The task is to find, among 12 crystals of space group Immm, one with a Fermi velocity of 10.64 ×10⁵ m/s, to within 0.40 ×10⁵ m/s. Each candidate is calculated separately with PBE in GPAW. Values of the mean nearest-neighbour distance for all candidates, known from earlier calculations, are given here.

| candidate | mean nearest-neighbour distance (Å) |
|---|---|
| ZrNiGe2 | 2.47 |
| GaSb | 2.88 |
| AlRu3 | 2.53 |
| TiRu3 | 2.55 |
| ZrTaGe2 | 2.69 |
| Ni2Pt | 2.58 |
| VNi2 | 2.53 |
| ZrNbGe2 | 2.70 |
| ZrWGe2 | 2.65 |
| AlCo3 | 2.46 |
| Al2Ga | 2.84 |
| TiGe2 | 2.76 |

For crystals of space group Immm, previous results suggest a simple guide: where the mean nearest-neighbour distance is larger, the Fermi velocity is mostly higher as well. The candidates are picked with this in mind. For TiRu3, the first candidate, the calculated Fermi velocity is 3.37 ×10⁵ m/s. That is too low, so the next candidate has a larger mean nearest-neighbour distance: Al2Ga, with 2.84 Å. It gives 13.35 ×10⁵ m/s. A straight line through the last two results puts the target at a mean nearest-neighbour distance of about 2.76 Å. Of the candidates left, TiGe2 comes nearest (2.76 Å), and it gives 5.63 ×10⁵ m/s. The search stops here without a result. Applied to the results so far, the rule used in this search narrows the mean nearest-neighbour distance of the wanted crystal to the interval from 2.76 Å to 2.84 Å. No untried candidate lies in that interval. The closest computed value is 13.35 ×10⁵ m/s, which is that of Al2Ga.